The density of crystals of two elements: finding a match to a target

One at a time, 12 crystals of two elements are calculated with PBE in the unnamed plane-wave code until one has a density of 4.983 g/cm³, within 0.100 g/cm³.

The mean atomic mass of each candidate is already known:

```
candidate    structure  mean atomic mass (u)
Si3B4            Fm-3m                    18
HfH6            I4/mmm                    26
NaB4            P6/mmm                    13
Al2H              R-3m                    18
BO               Fd-3m                    13
Ta2Au           I4/mcm                   186
CsBe3       Cu3Au type                    40
NaH          rock salt                    12
TiTe       zinc blende                    88
AlCu         rock salt                    45
CuSn4           P6/mmm                   108
B5Br3            Pm-3m                    37
```

In earlier results for crystals of two elements, mean atomic mass and density mostly rise together, a higher mean atomic mass coming with a higher density. The next candidate is chosen accordingly.

The first result, for Si3B4, is 2.500 g/cm³. The value is too low, so AlCu is tried next for its higher mean atomic mass of 45 u. It gives 4.666 g/cm³. Too low. Moving to a higher mean atomic mass, the next candidate is TiTe (88 u), which yields 4.773 g/cm³. Linear estimate from the last two results: a mean atomic mass of about 172 u. Next is Ta2Au, nearest at 186 u, giving 16.777 g/cm³. A straight line through the last two results puts the target at a mean atomic mass of about 90 u. Of the crystals left, CuSn4 comes nearest (108 u), and it gives 4.965 g/cm³. Being close enough to 4.983 g/cm³, this crystal ends the search.